To find where the lattice parameter a of Si7Ge (Amm2) comes to 3.81 Å, within 0.01 Å, we vary the pressure and calculate each setting with LDA in CP2K 2026.2. Each candidate setting must come from this list: 0, 1.5, 3, 4.5 and 6 GPa.

Starting at 0 GPa, we get 3.83 Å.

The value so far is too high. Since pressure usually shortens the lattice parameters, the next run moves to 3 GPa, which gives 3.79 Å.

Drawing a straight line through the two latest points puts the target near 1.5 GPa. At 1.5 GPa, the nearest setting we can use, the value is 3.81 Å.

The value falls inside the tolerance around the target, which ends the search after three runs.